We searched for the biaxial strain in the (0001) plane at which MgGeN2 (R3m) had an elastic constant C44 of 45.44 GPa, allowing a deviation of 0.60 GPa. All runs used PBEsol in Quantum ESPRESSO. We restricted ourselves to -2.4, -1.2, 0, +1.2 and +2.4 %, because no calculations could be carried out at any other setting.

As a starting point we chose 0 %. The result was 52.17 GPa. The value was above the target, but a single run did not show the direction to move in. We tried -1.2 % next and got 49.00 GPa. From the last two points, a straight line gave about -2.5 % for the target. The nearest available setting was -2.4 %. It gave 45.18 GPa. This met the target of 45.44 GPa within the tolerance, so we stopped.